# VCo2Ni (R-3m): the share of V replaced by Ta needed for a target volume per atom

This search finds the share of V replaced by Ta that gives VCo2Ni (R-3m) a volume per atom of 12.1 Å³, within 0.1 Å³. Each run is a SevenNet-0 calculation in SevenNet. No setting other than 0, 33.3, 66.7 and 100 % can be run.

The search starts at 33.3 %, which gives 11.4 Å³.
Below the target, and with one run the way to go is unclear. The run at 100 % gives 12.1 Å³.
This is within the tolerance, so the search ends.